This workflow searches for the biaxial strain in the (001) plane that brings the mean nearest-neighbour distance of PdPt (P4/mmm) to 2.7152 Å (tolerance 0.0020 Å). Each run is an EAM calculation in LAMMPS. No intermediate settings are available, as runs are limited to -1.5, -1, -0.5 and 0 %.

The search begins with a run at -0.5 %. The result is 2.7298 Å. Because stretching a crystal usually moves its atoms apart and the current value is too high, the workflow selects -1.5 % as the next setting. It returns 2.7023 Å. A linear estimate from the last two results puts the target at roughly -1.03 %, so the next run is at -1 %. It gives 2.7160 Å. At -1 % the result, 2.7160 Å, lies within tolerance of the target of 2.7152 Å, and the search ends after three runs.

Each run discussed in this section appears in the table below, listed in the order in which it was made.

| strain (%) | mean nearest-neighbour distance (Å) |
|---|---|
| -0.5 | 2.7298 |
| -1.5 | 2.7023 |
| -1 | 2.7160 |